## Which biaxial strain in the (0001) plane yields the wanted density in W4Se7S (P3m1)

Which biaxial strain in the (0001) plane gives W4Se7S (P3m1) a density of 8.905 g/cm³? A deviation of up to 0.020 g/cm³ is accepted. The density is calculated with rev-vdW-DF2 in VASP. Runs are possible only at 0, +0.8, +1.6 and +2.4 %.

At +2.4 %, the result is 8.690 g/cm³. So far the result is too low. We know that stretching a crystal usually lowers its density. That points to +1.6 %, which gives 8.798 g/cm³. A straight line through the last two runs reaches the target near +0.81 %. The nearest available setting is +0.8 %, which gives 8.906 g/cm³. This is within the tolerance. The search ends.